Target electron affinity in sheets that contain sulfur

Which of 10 sheets that contain sulfur has an electron affinity of 4.70 eV, within 0.09 eV? We calculate the electron affinity for one candidate at a time with PBE in Quantum ESPRESSO. The structures used here come from an earlier relaxation with PBEsol. Below is the band gap for each candidate. These values come from earlier calculations.

| candidate | band gap (eV) |
|---|---|
| GeS | 1.31 |
| Zr2Se3S | 0.44 |
| HfSeS | 0.74 |
| GeSnSe3S | 0.28 |
| Hf3SeS5 | 1.08 |
| Hf2Se3S | 0.55 |
| Sb2S3 | 1.37 |
| PtSnSe2S2 | 1.26 |
| GeSnS4 | 1.00 |
| Sn4S3O | 1.54 |

The choice follows a trend seen in earlier results for sheets that contain sulfur. When the band gap is larger, the electron affinity is mostly smaller.

1. Candidate 1 is GeS, with a result of 3.20 eV.
2. This is too low. So a crystal with a smaller band gap is next: Hf2Se3S, with 0.55 eV. It gives 5.02 eV.
3. A linear estimate from the last two results gives a band gap of about 0.68 eV. The closest remaining candidate is HfSeS, at 0.74 eV. The result is 5.00 eV.
4. This is too high. So a crystal with a larger band gap is next: Hf3SeS5, with 1.08 eV. It gives 5.06 eV.
5. The result for Hf3SeS5 does not follow the rule of thumb. So band gap does not explain everything. The search continues. Since the value exceeded the target, PtSnSe2S2, with a larger band gap of 1.26 eV, was calculated next, yielding 4.67 eV.

The search is complete. This is the crystal it was looking for.